The task was to find which of 10 crystals of space group P3m1 has a shear modulus of 145.2 GPa, within 5.0 GPa. The shear modulus was calculated for one candidate at a time with PET-MAD-S 1.6 in UPET 0.3.1.

The mean nearest-neighbour distance of each candidate was already known from earlier calculations and is listed below.

```
candidate,mean nearest-neighbour distance (Å)
AlGa4InN6,1.9459
AlGa3Bi2As2,2.5389
AlGa3In2N6,1.9586
Si7PbC8,1.9024
GaIn2BiP2,2.5180
Mg4TeSe2S,2.5594
Ga5InP6,2.3696
GaInSb2,2.7060
NbMo3C2N2,2.1685
Si4GeC,2.1698
```

Among crystals of space group P3m1, earlier data showed mean nearest-neighbour distance and shear modulus mostly moving in opposite directions: a larger mean nearest-neighbour distance usually meant a lower shear modulus. Candidates were picked accordingly.

The initial candidate, AlGa3In2N6, yielded a shear modulus of 84.5 GPa. Since the value fell short of the target, Si7PbC8 was chosen for its smaller mean nearest-neighbour distance of 1.9024 Å. The result was 144.9 GPa. This crystal matched the requirement, and the search ended after two runs.